At which share of Al replaced by Ga does the lattice parameter c of Zn2Al3InO8 (Cm) reach 5.69 Å, within 0.01 Å? I answer this with PBE calculations in VASP. Keep in mind that the calculations cover just 0, 33.3, 66.7 and 100 %. Values in between were not computed.

Starting at 33.3 %, I obtain 5.61 Å.

The value is below the target. With a single run I cannot tell the direction, so I try 100 % next and get 5.69 Å.

At 100 % I get 5.69 Å, which meets the target of 5.69 Å. The search took two runs.